## Finding a crystal with a given band gap among crystals of space group P-4

We look for a crystal with a band gap of 3.89 eV, allowing 0.20 eV. There are 10 candidates, all crystals of space group P-4. The calculations use PBE in Quantum ESPRESSO 7.5, one candidate at a time.

The mean nearest-neighbour distance of every candidate is known from earlier calculations. Here they are.

| candidate | mean nearest-neighbour distance (Å) |
|---|---|
| NaLiI6O16 | 1.90 |
| Si3GeO8 | 1.64 |
| TiSi3O8 | 1.64 |
| Al5Ga3N8 | 1.92 |
| LiI3O8 | 1.89 |
| Si3SnO8 | 1.66 |
| Pd8PI | 2.41 |
| NaI3O8 | 1.90 |
| In2CuAgSe2S2 | 2.45 |
| HfSi3O8 | 1.65 |

For crystals of space group P-4, those with a larger mean nearest-neighbour distance mostly have a smaller band gap. This guides the choice.

The first candidate is In2CuAgSe2S2. Its band gap comes out as 0.00 eV. The result is below the target. We pick a crystal with a smaller mean nearest-neighbour distance. This is LiI3O8, at 1.89 Å. It gives 3.02 eV. A linear estimate from the last two results gives a mean nearest-neighbour distance of about 1.73 Å. The closest remaining candidate is Si3SnO8 (1.66 Å). Its result is 3.80 eV. This is the crystal we were looking for.